# Finding the crystal among crystals that contain hydrogen with the wanted transverse speed of sound

Which of these 11 crystals that contain hydrogen has a transverse speed of sound of 1.268 km/s, within 0.100 km/s? We calculate the transverse speed of sound one candidate at a time with r2SCAN in GPAW 26.7.0. Each candidate's mean atomic mass is known in advance, and the list is below.

| candidate | structure | mean atomic mass (u) |
|---|---|---|
| SrAlGeH | P3m1 | 47 |
| RbTlH2 | P4/mmm | 73 |
| Li2NiH4 | I4/mmm | 11 |
| CoH | rock salt | 30 |
| LiH | rock salt | 4 |
| Al3GaH12 | R-3m | 10 |
| Na3LiH4 | Pm-3m | 10 |
| RbKH2 | P4/mmm | 32 |
| SrScGeH | P-6m2 | 52 |
| NiH | rock salt | 30 |
| KMgBiH6 | P3m1 | 31 |

We lean on earlier results for crystals that contain hydrogen, in which a higher mean atomic mass mostly goes together with a lower transverse speed of sound.

Starting with SrAlGeH, we get a transverse speed of sound of 3.286 km/s. The value is too high, so we went for RbTlH2, which has a higher mean atomic mass of 73 u. It gives 1.312 km/s. So this is the crystal we were looking for, and the search ends after two runs.